### Screening crystals that contain selenium by density

Among 13 crystals that contain selenium, one with a density of 4.186 g/cm³ to within 0.200 g/cm³ is sought. Each candidate in turn is calculated with PET-OMAD-S in UPET 0.3.1. The candidates and their known mean atomic masses are as follows.

| candidate | structure | mean atomic mass (u) |
|---|---|---|
| Hg2TeSe | P3m1 | 152 |
| Pb3SeS2 | Immm | 127 |
| InGeSbSe4 | I-4m2 | 89 |
| Li4SeS | P4/mmm | 23 |
| ZnHgSe2 | R3m | 106 |
| SnPb3Se2S2 | Cmmm | 120 |
| SrPb3Se2S2 | R-3m | 116 |
| Cd4Te3Se | P-4m2 | 114 |
| Mg5TeSe3S | Cm | 52 |
| Zn3Be3Se2S4 | Cm | 42 |
| Pd4Te3Se4S | P1 | 96 |
| Cd3Se2S | R3 | 88 |
| Mg2Zn2Te3Se | Fmm2 | 80 |

Since earlier results for crystals that contain selenium mostly pair a higher mean atomic mass with a higher density, the candidates are chosen accordingly. The first candidate is Li4SeS, whose density comes out as 2.363 g/cm³. This is too low, so a crystal with a higher mean atomic mass comes next: Mg5TeSe3S, with a mean atomic mass of 52 u. It gives 4.140 g/cm³. This crystal is therefore the one sought, and the search ends.